The question here concerns KNbO3 (P4mm): for what strain along [100] under uniaxial stress is its minimum direct gap equal to 2.266 eV, within 0.007 eV? I address it with LDA, as implemented in FLEUR. The crystal structures used here had previously been relaxed with PBEsol. The available data are limited to the settings 0, +0.8, +1.6 and +2.4 %.

The first run, at 0 %, gives 2.400 eV. I began at one end of the range of settings, and the result there was too high. All remaining candidates lie on the opposite side, so the second run uses +0.8 %. It gives 2.358 eV. A linear estimate from the last two results places the target near +2.55 %. I therefore ran at +2.4 %, the closest setting available, which gives 2.269 eV. That is close enough to 2.266 eV, and the search is complete.